Screening crystals of space group C2 for a target transverse speed of sound

One at a time, candidates from 11 crystals of space group C2 are calculated with PET-MAD-S 1.6 in UPET, until one shows a transverse speed of sound of 3.44 km/s within 0.08 km/s. The candidates and their mean nearest-neighbour distance, as found in earlier calculations, are as follows.

```
candidate,mean nearest-neighbour distance (Å)
Cd2Sn2Bi3Sb,2.86
Ga4N3F3,1.94
Ga4As3F3,2.08
TaNb3P4,2.54
Nb2WCN2,2.21
In2Au2SeS3,2.41
Cd2Sn2BiSb3,2.84
CdCu2SnSe2S2,2.38
Ga4P3F3,2.06
Cd4GeSn3As8,2.58
ScAlGa2In4N8,1.99
```

The choice is guided by a trend seen in earlier results for crystals of space group C2: those with a larger mean nearest-neighbour distance mostly show a lower transverse speed of sound.

Starting with Cd4GeSn3As8, the transverse speed of sound comes out at 2.07 km/s. To bring the value up, a crystal with a smaller mean nearest-neighbour distance is chosen: Ga4P3F3, at 2.06 Å. It gives 2.61 km/s. That is too low, so a crystal with a smaller mean nearest-neighbour distance comes next: Ga4N3F3, whose mean nearest-neighbour distance is 1.94 Å. It gives 3.42 km/s. This is the crystal the search was looking for, found after three runs.